Among 10 crystals that contain indium, we look for one with a Fermi velocity within 0.30 ×10⁵ m/s of 10.93 ×10⁵ m/s. Calculations with OFR2 in VASP are run for one candidate at a time.

We begin from earlier calculations, which give the following mean nearest-neighbour distance for the candidates.

| candidate | mean nearest-neighbour distance (Å) |
|---|---|
| MnInCo2 (Heusler) | 2.554 |
| InCd2N (R-3m) | 2.529 |
| LiInSn (half-Heusler) | 2.787 |
| InSb (C2/m) | 3.206 |
| V2In (I4/mmm) | 2.616 |
| InCuSn (half-Heusler) | 2.733 |
| InAuSn (half-Heusler) | 2.855 |
| InAg2Au (P4/mmm) | 2.887 |
| Mg2InN (R-3m) | 2.388 |
| InN (WC type) | 2.364 |

In crystals that contain indium, as earlier results show, the Fermi velocity is mostly higher where the mean nearest-neighbour distance is larger. This points to which candidate to take.

We begin with InCd2N. Its Fermi velocity comes out as 5.06 ×10⁵ m/s.

The result is below the target. We therefore turn to a crystal with a larger mean nearest-neighbour distance, namely InAg2Au (2.887 Å), and obtain 12.35 ×10⁵ m/s.

From a straight line through the two latest results, we expect the target near a mean nearest-neighbour distance of 2.817 Å. The nearest remaining candidate is LiInSn, with 2.787 Å, which gives 10.92 ×10⁵ m/s.

No further crystals need to be checked, since this one is within the tolerance of the target.